Finding the share of Co replaced by In that gives LiCoO2 (R-3m) the wanted lattice parameter a

For LiCoO2 (R-3m), we search for the share of Co replaced by In that gives a lattice parameter a of 3.08 Å within 0.02 Å, calculating each setting with PBEsol in the unnamed code. Keep in mind that calculations are available only at 0, 33.3, 66.7 and 100 %, so the answer has to be one of these settings.

A first run at 0 % gives 2.82 Å. A value that is too low at an extreme setting leaves only one direction open. Accordingly, 33.3 % was examined next, and it gave 2.93 Å.

From the last two runs, a linear estimate gives roughly 79 %. The closest available choice is 66.7 %, where we find 3.07 Å. This is within the tolerance, so the search stops here.

All runs discussed so far are collected below in the order in which they were made.

```
share replaced (%),a (Å)
0,2.82
33.3,2.93
66.7,3.07
```